A series of PBEsol calculations with the unnamed plane-wave code was used to identify the strain along a shortest lattice vector under uniaxial stress at which the mean nearest-neighbour distance of WMoTe4 (single layer) comes to 2.729 Å, within 0.001 Å. Calculations are available only at the following settings: -2, -1, 0, +1 and +2 %.

An initial calculation at +1 % yields 2.727 Å.
Because stretching a crystal usually moves its atoms apart, a value that is too low indicates on which side the target lies. The next run was therefore made at +2 % and yielded 2.729 Å.
The tolerance is thus satisfied, and the search terminates after two runs.